The question for Cu3AsSe3S (R3m) is this: at which pressure does its density come to 5.77 g/cm³, within 0.01 g/cm³? Calculations with PBEsol in the unnamed plane-wave code will tell us. The calculations, however, can be carried out only at 0, 1, 2 and 4 GPa, so any answer has to come from among these settings.

The first run, at 2 GPa, gives 5.64 g/cm³. To correct a value that is too low, we use the fact that pressure raises the density. It points to 4 GPa as the next setting, for which we find 5.77 g/cm³. The result therefore lies close enough to the target of 5.77 g/cm³, and we stop after two runs.